For Ga3InO6 (R3), the aim is a band gap of 3.566 eV, within 0.100 eV, by adjusting the share of Ga replaced by Al. Each run is calculated with LDA in VASP 6.6.1. Calculations are available only at 0, 33.3, 66.7 and 100 %.

The initial run at 66.7 % yields 3.264 eV. Since the value is too low and one run leaves the direction open, the next run is at 33.3 %, giving 2.883 eV. By a linear estimate from the last two runs, the target lies at about 93 %. The nearest setting, 100 %, yields 3.837 eV. Between the neighbouring settings 66.7 % and 100 % the value passes through the target of 3.566 eV, but neither result is within the tolerance. Of the two, 100 % comes closest, with 3.837 eV. Interpolating linearly, the target would be reached near 84 %.